## Mean nearest-neighbour distance of ZnO (zinc blende) as a function of thickness of a film with (110) faces

The search described here concerns the thickness of a film with (110) faces at which the mean nearest-neighbour distance of ZnO (zinc blende) attains 1.928 Å, allowing a deviation of 0.001 Å. It relies on calculations with PBEsol, run in SIESTA. Calculations can be performed only at the following settings: 4.8, 6.5, 8.1 and 9.7 Å.

An initial calculation at 6.5 Å yields 1.909 Å. The result lies below the target. Since one run alone does not show which way to go, a further calculation follows at 8.1 Å. It yields 1.924 Å. The last step went in the right direction but not far enough. The next run is therefore made at 9.7 Å, further along, and gives 1.928 Å. The target is thereby reached within the tolerance, and the search closes after three runs.

The complete set of runs is given in the table below, in chronological order.

| thickness (Å) | mean nearest-neighbour distance (Å) |
|---|---|
| 6.5 | 1.909 |
| 8.1 | 1.924 |
| 9.7 | 1.928 |